### Finding the share of Mn replaced by Re that gives Mn2Al (I4/mmm) a desired lattice parameter c

The question addressed here is at which share of Mn replaced by Re the lattice parameter c of Mn2Al (I4/mmm) reaches 8.810 Å, within 0.040 Å, and it is answered by r2SCAN calculations in the unnamed plane-wave code. Calculations are available only at 0, 25, 50, 75 and 100 %, so the answer can be given only in terms of these settings.

The first run, at 50 %, gives 9.260 Å. Since the result is too high and the direction of change is not yet known, a second run is carried out at 0 %, which yields 8.798 Å. The search concludes at 0 % with a value of 8.798 Å, meeting the target of 8.810 Å after two runs.